A chosen effective hole mass sought among crystals that contain zinc

It was to be found which of 13 crystals that contain zinc reaches an effective hole mass of 0.38 mₑ, within 0.02 mₑ. For this, the candidates were calculated one at a time with PBEsol, using SIESTA. The band gap of each candidate is known from earlier calculations and is listed below.

```
candidate           band gap (eV)
MgZn5Se6 (P3m1)              1.46
Zn3Cd2Se2S3 (R3m)            1.33
MgZn4HgS6 (R3m)              1.09
ZnSiO3 (R-3)                 3.93
Li2Zn2SbP (P-4m2)            0.36
ZnCu2SiSe3S (P1)             0.98
Zn6Te3SeS2 (Cm)              1.03
ZnCd3SeS3 (R3m)              1.19
MgZn3O4 (Pmc2_1)             1.38
MgZn3O4 (R3m)                1.19
MgZn6CdO8 (Imm2)             0.98
MgZn2CdS4 (Pm)               2.06
Zn2Cd2HgSe3S2 (Cm)           0.56
```

In the search, use was made of earlier results for crystals that contain zinc, which show that a larger effective hole mass is mostly found together with a larger band gap. The first calculation was done for ZnSiO3 and gave an effective hole mass of 2.43 mₑ. To bring the result down, ZnCu2SiSe3S was taken next, as its band gap of 0.98 eV is smaller. It gave 0.37 mₑ. The target of 0.38 mₑ is met within the tolerance, so this crystal is the one that was sought.